Using VASP with PBEsol, we locate the share of Y replaced by In at which Y2AsBr3 (P4/mmm) reaches a density of states near the Fermi level of 0.458 states/eV per atom to within 0.006 states/eV per atom. The available settings are limited to 0, 25, 50, 75 and 100 %.

A first run at 25 % gives a value of 0.377 states/eV per atom. The value falls short of the target. To find the direction, we run a second calculation at 75 %, which gives 0.454 states/eV per atom. This lies within the tolerance of the target, and the search ends here.